We want the minimum optical phonon frequency of TiSi (Cmmm) at 158.7 cm⁻¹, within 0.5 cm⁻¹. Calculations with MACE-MPA-0 in MACE tell us which strain along [001] under uniaxial stress achieves this. We treat the settings as a discrete list: -3.6, -2.4, -1.2 and 0 %. A run at any value outside this list is not possible.

We start with 0 % and obtain 147.8 cm⁻¹.

Our first choice is the setting at one end of the range, and the result is too low. Only one side is left to search. We continue with -1.2 %, which gives 150.2 cm⁻¹.

We are moving toward the target, but too slowly. A run further on, at -3.6 %, gives 158.7 cm⁻¹.

This is within the tolerance, so the search stops here.